For AgAu (P4/mmm), the strain along [100] under uniaxial stress giving a uniaxial stress of 0.901 GPa within 0.200 GPa is sought by calculation (PBE, VASP). Runs can be set up at -3, -1.5, +1.5 and +3 %. Intermediate settings are not possible.

Initial setting +3 %. Result: 1.555 GPa. The value is too high. More stretching needs more tensile stress, so the search moves to +1.5 %, which gives 0.797 GPa. That meets the target 0.901 GPa within tolerance. Search stopped after two runs. For exactly 0.901 GPa, interpolation gives about +1.71 %.